The question considered here is which of 11 crystals that contain selenium has a Fermi velocity of 2.8 ×10⁵ m/s, within 0.2 ×10⁵ m/s. The Fermi velocity is calculated for one candidate at a time with LDA in CP2K 2026.2.

The mean nearest-neighbour distance of each candidate, known from earlier calculations, is listed in the table below.

```
candidate	mean nearest-neighbour distance (Å)
BiSe (NiAs type)	3.04
CsGaSeO (Pmm2)	2.27
InSe (zinc blende)	2.77
Cr2SeS (P4mm)	2.30
ZrSeS (R3m)	2.59
NaTiSe2 (R-3m)	2.64
CdSnTeSe (P4/mmm)	2.95
ScSe (rock salt)	2.67
GaSe (zinc blende)	2.60
TiSeS (P3m1)	2.42
Mn2SeS (P4mm)	2.24
```

The choice follows a trend seen in earlier results for crystals that contain selenium, in which a larger mean nearest-neighbour distance mostly goes with a higher Fermi velocity.

CdSnTeSe is calculated first and gives 7.1 ×10⁵ m/s. The value lies above the target. The search therefore turns to TiSeS, whose mean nearest-neighbour distance of 2.42 Å is smaller, and obtains 3.9 ×10⁵ m/s. On a linear estimate from the two most recent results, the target corresponds to a mean nearest-neighbour distance near 2.24 Å. The closest remaining candidate is Mn2SeS, at 2.24 Å. Its result is 2.8 ×10⁵ m/s. Since this result is within the tolerance, the crystal in question is the one looked for.